### Search for a target maximum zone-centre phonon frequency without LO shift among crystals of three elements

Among 10 crystals of three elements, the one with a maximum zone-centre phonon frequency without LO shift of 672.05 cm⁻¹, within 20.00 cm⁻¹, is sought. Candidates are calculated one after another with PBE, using GPAW. The candidates and their bulk moduli, taken from earlier calculations, are as follows.

| candidate | structure | bulk modulus (GPa) |
|---|---|---|
| NaCuBr2 | P4/mmm | 31.98 |
| Ta2VSi6 | C222 | 180.02 |
| LiGa2Pt | Heusler | 103.67 |
| Sc3AlSi | Pm-3m | 61.78 |
| YAlO3 | P3m1 | 74.79 |
| Si2SnC3 | Imm2 | 181.37 |
| Cd3Br4F2 | I4/mmm | 25.52 |
| LiGaS2 | I-42d | 45.29 |
| ScTaO4 | I-4m2 | 167.88 |
| Ca3Te2Se | P-6m2 | 39.43 |

Previous results for crystals of three elements show bulk modulus and maximum zone-centre phonon frequency without LO shift rising together in most cases, those with a higher bulk modulus having a higher maximum zone-centre phonon frequency without LO shift. This was used to direct the search.

1. The search begins with Sc3AlSi, which gives 469.48 cm⁻¹.
2. The value falls short of the target. The next candidate therefore has a higher bulk modulus: LiGa2Pt, at 103.67 GPa, which gives 335.10 cm⁻¹.
3. LiGa2Pt does not follow the rule of thumb, as its result lies further from the target. Factors other than the bulk modulus thus contribute. The search proceeds. To raise the result, a candidate with a higher bulk modulus is selected: Si2SnC3 (181.37 GPa), giving 817.13 cm⁻¹.
4. The straight line through the two latest results indicates a bulk modulus of about 157.98 GPa. Among those left, ScTaO4, at 167.88 GPa, is nearest. It yields 661.69 cm⁻¹.

This crystal is therefore the one sought.